The target was a substitution energy of 5.623 eV, within 0.200 eV. The candidates were 11 point defects in crystals that contain aluminium. I calculated one at a time, with PBEsol in VASP. Below is what earlier calculations give for the change in volume per atom of each candidate.

| candidate | crystal structure | defect | change in volume (%) |
|---|---|---|---|
| AlN | P6_3/mmc | S-doped, cell of 48 atoms | 3.4 |
| ScAlN2 | Cm | Cd-doped, +1.5% biaxial strain in the (10-10) plane, cell of 36 atoms | 1.4 |
| Al6As5P | Cm | Ga-doped, cell of 36 atoms | -0.1 |
| Sc2AlSi2 | P4/mbm | Tl-doped, cell of 30 atoms | 1.5 |
| MnAl2Te4 | I-42m | Cr-doped, cell of 28 atoms | -0.1 |
| Al7GaN8 | Cmmm | Cd-doped, cell of 32 atoms | 3.8 |
| Sc2Al3InN6 | P31m | C-doped, cell of 36 atoms | 0.9 |
| LiAlS2 | R3m | Sn-doped, cell of 28 atoms | 3.2 |
| ScAl2 | cubic Laves | Ge-doped, cell of 24 atoms | -0.5 |
| Al3GaSbAs2P | Pm | Cd-doped, cell of 32 atoms | 0.7 |
| YAl2 | cubic Laves | Sn-doped, cell of 24 atoms | 1.3 |

Among point defects in crystals that contain aluminium, a larger change in volume per atom mostly goes with a higher substitution energy. That guides the choice here.

1. C-doped Sc2Al3InN6 came first, with a result of 4.200 eV.
2. That falls short. A crystal with a larger change in volume per atom should help, so I ran Cd-doped ScAlN2, whose change in volume per atom is 1.4 %. It gave 4.491 eV.
3. From the last two results, a linear estimate suggests a change in volume per atom of about 3.3 %. So I ran Sn-doped LiAlS2, whose change in volume per atom of 3.2 % is closest. That gave 2.144 eV.
4. With Sn-doped LiAlS2 the result moved the wrong way. So change in volume per atom isn't the only factor. I continued from there. A larger change in volume per atom is called for, as the last value was too low. For Cd-doped Al7GaN8, with a change in volume per atom of 3.8 %, the calculation gives 6.650 eV.
5. A straight line through the two latest results hits the target at a change in volume per atom of about 3.7 %. The best match left is S-doped AlN, at 3.4 %, and it gave 5.670 eV.

The answer is S-doped AlN, with 5.670 eV. I needed five runs in total.